The density of V3Sb2 (R-3m) depends on the share of Sb replaced by Bi. The setting at which it reaches 9.416 g/cm³, within 0.100 g/cm³, is located here by calculations with r2SCAN in VASP. The available settings are restricted to 0, 25, 50, 75 and 100 %, and no intermediate values can be computed.

A first calculation at 0 % yields 7.395 g/cm³. The first run used a setting at one end of the available range, and its result was too low. Only settings on one side therefore remain, and the next run uses 25 %, which gives 8.106 g/cm³. According to a straight line through the last two points, the target lies at about 71 %. Of the available settings, 75 % is nearest. It yields 9.370 g/cm³. It agrees with the target of 9.416 g/cm³ within the tolerance, which concludes the search.

All runs discussed in this entry are summarised in the table below, in chronological order.

```
share replaced (%)  density (g/cm³)
0                             7.395
25                            8.106
75                            9.370
```